## Finding the biaxial strain in the (010) plane at which In5As3P2 (Imm2) attains a target maximum zone-centre phonon frequency without LO shift

To find the biaxial strain in the (010) plane that gives In5As3P2 (Imm2) a maximum zone-centre phonon frequency without LO shift of 292.8 cm⁻¹ within 0.7 cm⁻¹, I ran a series of PBE calculations with the unnamed plane-wave code. I could run the calculations only at the following settings: -1, 0, +1 and +2 %.

The first run, at -1 %, gave 306.2 cm⁻¹. At the extreme setting used first, the result came out too high. This left settings on one side only, and the following run, at 0 %, gave 302.0 cm⁻¹.

From a straight line through the previous two runs, I estimated about +2.2 %. The nearest setting available was +2 %, where the value came out as 293.2 cm⁻¹. This falls within the tolerance, and the search was complete.